This memo describes a search among 12 crystals that contain gallium for a crystal whose effective hole mass is 0.5 mₑ, within 0.1 mₑ. Each candidate is calculated in turn with LDA in SIESTA 5.4.2. All calculations used structures that had been relaxed beforehand with PBE.

Previous calculations provide the minimum direct gap for all candidates, summarised here.

| candidate | structure | minimum direct gap (eV) |
|---|---|---|
| ZnGa2Se4 | I-42m | 0.846 |
| AlGaIn2N4 | Pm | 0.656 |
| GaAl3N4 | P3m1 | 3.353 |
| Al3Ga2Sb4As | Imm2 | 0.389 |
| YAlGaN3 | Cm | 2.437 |
| Sc2AlGaN4 | Cm | 1.413 |
| ScAlGaN3 | P3m1 | 2.620 |
| GaIn2P3 | Cmc2_1 | 0.657 |
| Al2GaP2N | Imm2 | 0.506 |
| AlGaSbP | R3m | 0.304 |
| AlGaO3 | Cm | 2.911 |
| Ga5InP6 | Cm | 1.037 |

In earlier results for crystals that contain gallium, the minimum direct gap and the effective hole mass mostly rise together, so that a larger minimum direct gap tends to mean a larger effective hole mass. The candidates are picked with this in mind.

The first candidate is ScAlGaN3, and its effective hole mass comes out at 0.8 mₑ.

The result is above the target. We therefore move to a crystal with a smaller minimum direct gap, namely YAlGaN3 (2.437 eV), which gives 1.2 mₑ.

Against expectation, YAlGaN3 lies further from the target. The minimum direct gap alone does not decide the outcome, so the search goes on. Since the value is too high, the next choice is Sc2AlGaN4, with a smaller minimum direct gap of 1.413 eV. The result is 0.4 mₑ.

With this result, the search for a crystal near 0.5 mₑ is complete.